## Adjusting biaxial strain in the (10-10) plane to bring CoRh (WC type) to a target net spin moment per atom

Question: at which biaxial strain in the (10-10) plane does the net spin moment per atom of CoRh (WC type) reach 1.215 μB, within 0.007 μB? I answer it with PBEsol calculations in VASP. My calculations are restricted to -2.4, -1.2, 0, +1.2 and +2.4 %, so the answer has to come from those runs.

The first setting I try is 0 %. Result: 1.174 μB. The value is below the target, but one point is not enough to know which way to go. At -2.4 % I get 1.073 μB. From a straight line through the last two runs the target should lie at about +1.0 %. At +1.2 %, the closest I can use, I get 1.200 μB. That moved the right way but not far enough, so I go further, to +2.4 %. It gives 1.219 μB. This is close enough to 1.215 μB, and the search ends.